We seek the pressure at which the volume per atom of AlB2N3 (Cm) equals 8.708 Å³ to within 0.030 Å³. The calculations use r2SCAN+rVV10 as implemented in VASP 6.6.1. Runs are limited to 0, 3, 6 and 12 GPa, and no intermediate settings are available.

The initial calculation at 0 GPa yields 8.863 Å³. So far the value is too high. It is known that pressure lowers the volume per atom. The search therefore moves to 3 GPa, which gives 8.710 Å³. This lies within the tolerance, and the search is complete after two runs in total.